Finding the biaxial strain in the (0001) plane that gives AlGa3O6 (R3) the density I want

Which biaxial strain in the (0001) plane brings the density of AlGa3O6 (R3) to 5.618 g/cm³, within 0.010 g/cm³, can be answered with MACE-MPA-0 calculations in MACE 0.3.16, and that is what was done here. We can run the calculation at -1, 0, +1 and +2 % and at no other setting.

At 0 %, the first result is 5.725 g/cm³. At this point the result is too high. We know that stretching a crystal usually lowers its density, so the search moves to +1 %, and that run gives 5.651 g/cm³.

The last step went the right way but not far enough, so the next run is further on at +2 %, giving 5.579 g/cm³. Since +1 % and +2 % are neighbours and their results fall on either side of 5.618 g/cm³, there is no setting left between them to try. Neither is within the tolerance, so the best we can report is +1 % with 5.651 g/cm³, along with a linear estimate of about +1.5 % for where the target would be reached.